Using PET-OMAD-S in UPET 0.3.1, we will search for the strain along [0001] under uniaxial stress at which the uniaxial stress of Ti3Nb2CN4 (R3m) comes to 3.2 GPa, allowing a deviation of 0.6 GPa. In this tutorial, the only settings we can run are -2, -1, +1 and +2 %.

As a first run, we take -1 %. This gives -2.9 GPa. So far the value is too low. Since more stretching needs more tensile stress, the next setting should lie on the side this points to, so we try +2 %. It gives 5.8 GPa.

From the last two runs, a linear estimate puts the target at roughly +1.1 %. We take +1 %, the nearest available setting, and obtain 2.9 GPa. This result is close enough to the target of 3.2 GPa, and the search stops here after three runs.